Matching a wanted maximum zone-centre phonon frequency without LO shift within crystals of four elements

The aim is to find, among 14 crystals of four elements, one whose maximum zone-centre phonon frequency without LO shift comes to 289 cm⁻¹, within 20 cm⁻¹. I ran PET-MAD-S 1.6+D3(BJ) in UPET for one candidate at a time. The table below lists the mean nearest-neighbour distance of each candidate, taken from earlier calculations.

| candidate | structure | mean nearest-neighbour distance (Å) |
|---|---|---|
| Ga4SbAsP2 | I-4 | 2.4030 |
| GaB5PN5 | Cm | 1.5173 |
| Ga3In3Sb2N4 | Cm | 2.1258 |
| Zn2BeHg2Te5 | R3m | 2.6277 |
| ZnHgBiI | P3m1 | 2.7309 |
| HfSnSe3S | P3m1 | 2.6442 |
| ScZnGaO4 | R3m | 1.9598 |
| MgHg4Se4S | Imm2 | 2.6040 |
| CuAgBrCl | P3m1 | 2.3954 |
| ZrHf2TiO8 | C222 | 2.0066 |
| K5AuBiP | P6_3mc | 3.0322 |
| W2SnSe2S4 | Cm | 2.4611 |
| GaIn7TeSe7 | P3m1 | 2.6475 |
| Ba2SnPbF8 | P4mm | 2.3433 |

I chose candidates using a trend from earlier results for crystals of four elements. Within this group, a larger mean nearest-neighbour distance is mostly accompanied by a lower maximum zone-centre phonon frequency without LO shift.

1. The search began with ZrHf2TiO8, which gave a maximum zone-centre phonon frequency without LO shift of 823 cm⁻¹.
2. The value lies above the target, so I went on to GaIn7TeSe7, whose mean nearest-neighbour distance is larger (2.6475 Å). It gave 255 cm⁻¹.
3. The last two results place the target at a mean nearest-neighbour distance of about 2.6091 Å on a straight line. Nearest among the remaining crystals is MgHg4Se4S (2.6040 Å), which gave 343 cm⁻¹.
4. That is too high, so I moved to a crystal with a larger mean nearest-neighbour distance: HfSnSe3S, at 2.6442 Å. It gave 295 cm⁻¹.

With this result within the tolerance, the search is over after four runs, and this is the crystal I was after.